The search is among 14 crystals that contain titanium. The target is a formation energy of -0.3715 eV/atom, within 0.0400 eV/atom. Calculations are made singly, with rev-vdW-DF2 in Quantum ESPRESSO.

The mean atomic mass is already known for each candidate. It is listed below.

| candidate | structure | mean atomic mass (u) |
|---|---|---|
| TiPtSe4 | C2/m | 93.14 |
| TiWTe4 | P-6m2 | 123.68 |
| TiTaTe3Se | P3m1 | 115.10 |
| Ti2PTe2 | R-3m | 76.38 |
| TiSnTe4 | P3m1 | 112.83 |
| TiSnSeS3 | P3m1 | 56.95 |
| ZrHfTiSe6 | P3m1 | 87.93 |
| TiMo3Te8 | P-6m2 | 113.04 |
| TiPtSe2S2 | Cm | 77.50 |
| TiReSe4 | P-6m2 | 91.66 |
| Ti4Te7Se | Pm | 96.97 |
| TiSn3S8 | Pm | 55.04 |
| TiReS4 | P-6m2 | 60.39 |
| Hf3TiS8 | P2/m | 69.98 |

Among crystals that contain titanium, a higher mean atomic mass has mostly been found together with a higher formation energy. The choice of candidates is guided by this.

1. First, TiMo3Te8 is calculated. The result is -0.3080 eV/atom.
2. This is too high. So a crystal with a lower mean atomic mass is taken next: TiSnTe4, with 112.83 u. It gives -0.3689 eV/atom.

This crystal is accordingly the one looked for, and no further crystals are examined.